We want to find the biaxial strain in the (110) plane at which ZrSiO4 (I4_1/amd) has a mean nearest-neighbour distance of 1.7277 Å, within 0.0009 Å. The runs are done with SevenNet-l3i5 in SevenNet. Keep in mind that calculations are available only at 0, +1.5, +3 and +4.5 %, so the answer has to be one of these settings.

Starting at +3 %, we find 1.7398 Å. So far the result is too high. Recall that stretching a crystal usually moves its atoms apart. Following that, we try +1.5 % next and obtain 1.7340 Å.

A straight line through the last two runs reaches the target at about -0.1 %. The nearest available setting is 0 %, which gives 1.7282 Å. The target is met within the tolerance, and the search is complete.